Locating a wanted Young's modulus among crystals of space group P2/m

Among 10 crystals of space group P2/m, the search looks for a Young's modulus of 61 GPa, within 9 GPa. Each candidate receives its own calculation with MACE-MPA-0 in MACE 0.3.16. Earlier calculations provide the volume per atom of every candidate. The table shows these values.

| candidate | volume per atom (Å³) |
|---|---|
| TiV2WO8 | 11.12 |
| CdCoPt2O4 | 12.43 |
| HfWTe2Se2 | 25.91 |
| In3Ni4Ag3 | 17.42 |
| Mg3Sn3Se2S4 | 23.35 |
| Ru5Si3Ge2 | 13.11 |
| CoNi3Sn4 | 17.51 |
| TaNbW2 | 17.00 |
| AlCu5 | 12.38 |
| NbCrMo2N4 | 9.86 |

Among crystals of space group P2/m, a larger volume per atom mostly goes with a lower Young's modulus, according to earlier results. The search uses this to choose candidates.

CoNi3Sn4 comes first and gives 113 GPa.

Since the value lies above the target, the search picks Mg3Sn3Se2S4, whose volume per atom of 23.35 Å³ is larger. It gives 54 GPa.

The crystal therefore fits the target, which ends the search.